At what biaxial strain in the (001) plane does VPtTe4 (P2/m) reach a mean nearest-neighbour distance of 2.6808 Å, within 0.0007 Å? Calculations with PBEsol in VASP can answer that, as follows. Only the following settings can be run: -2.4, -1.2, 0, +1.2 and +2.4 %.

A first run at 0 % comes out at 2.6845 Å. So far the result is too high, and because stretching a crystal usually moves its atoms apart, the search moves to -2.4 %. That run gives 2.6777 Å. A linear estimate based on the last two runs suggests -1.3 %. The closest setting is -1.2 %, and the calculation there gives 2.6810 Å. That falls within the tolerance around the target, which ends the search.